You want to know what biaxial strain in the (0001) plane brings the mean nearest-neighbour distance of Sr2HgB2O6 (R-3m) to 1.6792 Å, give or take 0.0010 Å. I find out with PET-OMAD-S+D3(BJ) in UPET. The available runs cover -3, -2, -1 and 0 %, with nothing in between.

At 0 %, the first run comes out at 1.6915 Å. The value so far is too high. Since stretching a crystal usually moves its atoms apart, I move to -1 %, which gives 1.6871 Å. Drawing a straight line through the last two results, I expect the target near -2.8 %. I run the nearest available setting, -3 %, and get 1.6759 Å. The linear estimate from the last two runs puts the target at about -2.4 %. At -2 %, the closest setting I can use, the value is 1.6828 Å. Although 1.6792 Å falls between the results for the neighbouring settings -3 % and -2 %, neither of them comes within the tolerance, so the search ends without a match. Of the two, -3 % comes closest with 1.6759 Å, and interpolating linearly between them puts the target near -2.5 %.